### Determination of the biaxial strain in the (100) plane at which CoPtRuSi6 (Imm2) attains a prescribed volume per atom

It is asked at which biaxial strain in the (100) plane the volume per atom of CoPtRuSi6 (Imm2) reaches 14.450 Å³, within 0.020 Å³. The question is answered by calculations with LAK in VASP. The settings open to calculation are restricted to -0.75, 0, +0.75 and +1.5 %.

A first calculation is made at 0 %, giving 14.328 Å³. Because the current result is too low and stretching a crystal usually gives it more volume, the search proceeds to +1.5 %. The value found there is 14.596 Å³. A straight line drawn through the last two points meets the target at about +0.68 %. The next run is carried out at the nearest available setting, +0.75 %, with the result 14.458 Å³. This is within the tolerance, and the search ends.